Target for AlCuO2 (R-3m): basal-plane lattice thermal conductivity at 300 K of 66.96 W/(m K), tolerance 1.00 W/(m K). The setting varied is biaxial strain in the (0001) plane. Calculations use PET-OMat-S in UPET 0.3.1. The grid of settings is fixed at -3, -2, -1 and 0 %, so every run has to use one of these.

At 0 % the result is 41.15 W/(m K). Run one sat at the edge of the available settings and came out too low. With one side left to search, −2 % is next. Result: 59.03 W/(m K).

Drawing a line through the last two results gives about −2.9 %. At −3 % the result is 66.62 W/(m K). This is within tolerance of the target, so the search ends.